### A target maximum zone-centre phonon frequency without LO shift among crystals of four elements

Let's find which of 13 crystals of four elements reaches a maximum zone-centre phonon frequency without LO shift of 129.35 cm⁻¹, within 20.00 cm⁻¹. The maximum zone-centre phonon frequency without LO shift of each candidate comes from MACE-MPA-0 in MACE, one at a time.

For each candidate the mean atomic mass is already available, as listed below.

```
candidate	structure	mean atomic mass (u)
YScBN3	Imm2	31
In3AgAu2Sn6	Cm	130
CaZr2PbO6	P4/mmm	53
HfTaNbRu3	P4mm	126
ZnCoPt2O4	P2/m	72
NaLa3Au2O6	C2/m	77
NbV5C3N3	P3m1	35
K3Ta2NbS9	P4/mmm	57
NaHf2AlO6	P4/mmm	50
LiGaAsI	R3m	70
Sr2TaS2O2	Imm2	65
Sr2ZrSnO6	Amm2	48
InTl2AgCl6	P-3m1	84
```

The choice is guided by earlier results for crystals of four elements, in which a higher mean atomic mass mostly came with a lower maximum zone-centre phonon frequency without LO shift.

Let's begin with LiGaAsI. Its maximum zone-centre phonon frequency without LO shift is 376.77 cm⁻¹. We're over the target, so the next candidate should have a higher mean atomic mass. HfTaNbRu3 has 126 u, and it comes out at 177.22 cm⁻¹. Since that's too high, we look for a higher mean atomic mass. For In3AgAu2Sn6 the mean atomic mass is 130 u, and the result is 125.58 cm⁻¹. Since the result is within the tolerance of the target value, this is the crystal we wanted.